Target: a minimum direct gap of 2.16 eV, within 0.20 eV. The candidates are 15 crystals of three elements. Their minimum direct gap is calculated one by one with HSE06 in VASP. The formation energy of every candidate is known from earlier calculations. It is listed below.

```
candidate                  formation energy (eV/atom)
CaAg2S2 (P-3m1)                                -0.989
CaSiAs2 (I-42d)                                -0.661
ZrPb2O4 (I4/mmm)                               -2.031
VTlF8 (Amm2)                                   -2.368
CsNa2Bi (Heusler)                              -0.399
YVO4 (I4_1/a)                                  -3.163
Ba2HfSe4 (I4/mmm)                              -1.972
ZrGeO3 (cubic perovskite)                      -2.083
ZnSnN2 (R-3m)                                   0.243
Ca2MgO3 (P-3m1)                                -2.886
AlGaO3 (R3c)                                   -2.573
TiZnO3 (R-3)                                   -2.567
Hf2CN4 (P-3m1)                                 -1.258
GaHO2 (Pnma)                                   -1.660
ZnBeTe2 (Pmc2_1)                               -0.530
```

Earlier results for crystals of three elements show a trend. Those with a higher formation energy mostly have a smaller minimum direct gap. This guides the choice. The rule applies only to crystals of three elements.

First candidate: Hf2CN4. The calculation gives 3.82 eV. Too high. The next pick is CsNa2Bi, whose formation energy is higher, at -0.399 eV/atom. The result is 0.55 eV. The last two results suggest, on a straight line, a formation energy of about -0.822 eV/atom. The nearest candidate still open is CaSiAs2 (-0.661 eV/atom). Its result is 2.12 eV. That is the crystal looked for. No further candidates are needed.